# Finding the right thickness of a film with (11-20) faces for the mean nearest-neighbour distance of Al4AsP3 (R3m)

At what thickness of a film with (11-20) faces does the mean nearest-neighbour distance of Al4AsP3 (R3m) reach 2.364 Å, within 0.001 Å? Calculations with SevenNet-l3i5 in SevenNet 0.13.0 answer the question. The calculations could be run only at 3.9, 5.9, 7.8 and 9.8 Å.

We start at 5.9 Å. The result is 2.361 Å. This falls short of the target. With only one run, the right direction is unknown. A second run at 9.8 Å gives 2.367 Å. The target lies between the results at 5.9 Å and 9.8 Å. So the next run is at 7.8 Å, between the two. It gives 2.364 Å. It lies within the tolerance of the target. No further run is needed.